# Crystals of space group R3m: a search on elastic constant C12

There are 11 crystals of space group R3m to choose from. We want one whose elastic constant C12 is 50.30 GPa, to within 6.00 GPa. The elastic constant C12 is calculated for each candidate in turn, with MACE at the MACE-MPA-0 level.

The table below shows the volume per atom for each candidate. These values come from earlier calculations.

```
candidate    volume per atom (Å³)
VGaC2                       12.05
HfTiAl4C5                   11.54
LuSc3AlN5                   11.27
NaScPBr                     24.16
YSc2Ga2N5                   11.33
HfTi2Ta2N5                  10.50
LiAlTe2                     30.15
Al4SbAs2N                   21.30
Al2Cd3O6                    12.89
Mg6CdTe5Se2                 32.55
AlInP2                      23.55
```

The choice is guided by earlier results for crystals of space group R3m. They show that a larger volume per atom mostly comes with a lower elastic constant C12. The first candidate is VGaC2. Its elastic constant C12 comes out as 126.14 GPa. Too high. We move to a larger volume per atom and try NaScPBr (24.16 Å³). The result is 23.63 GPa. A linear estimate from the last two points suggests a volume per atom near 21.01 Å³. The closest remaining crystal is Al4SbAs2N, at 21.30 Å³. The result is 98.24 GPa. The last two results suggest, by a straight line, a volume per atom of about 23.14 Å³. Among those left, AlInP2 is nearest with 23.55 Å³. It yields 59.86 GPa. Status: finished, no crystal found. From the results and the search rule, the wanted crystal would need a volume per atom from 23.55 Å³ to 24.16 Å³. No remaining candidate has a volume per atom in that span. The closest value was the one for AlInP2, at 59.86 GPa.